Here we search for the strain along [110] under uniaxial stress that gives AlN (rock salt) a density of 4.219 g/cm³, within 0.004 g/cm³. Each run is a calculation with rSCAN in GPAW 26.7.0. The available settings are -3, -2, -1 and 0 %, and runs can only be done at these values.

At -2 %, the first calculation gives 4.191 g/cm³. Our result is too low, so we need to move the setting. We know that stretching a crystal usually lowers its density. That points us to -3 %, which gives 4.220 g/cm³.

This result is within the tolerance, and we are done after two runs. Between the runs, the value should pass 4.219 g/cm³ at about -2.97 %, if we interpolate.